We look for the biaxial strain in the (100) plane at which the band gap of MgZn2CdO4 (Pmm2) reaches 2.423 eV, within 0.009 eV, using HSE06@PBE in GPAW 26.7.0. Structural relaxation was done separately, with LDA. The available settings are -3, -2, -1 and 0 %, and runs are limited to these.

The first run, at 0 %, gives 2.396 eV. Since the opening run used a limiting setting and its value was too low, only one side is left to try. Running -2 % next gives 2.480 eV.

The linear estimate from the last two runs is about -0.6 %. At -1 %, the nearest setting available, the result is 2.443 eV. Neither -1 % nor 0 %, which are neighbours among the available settings, gives a result within the tolerance, although 2.423 eV lies between the two. Of these, -1 % is closer, with 2.443 eV. A linear estimate places the target near -0.6 %.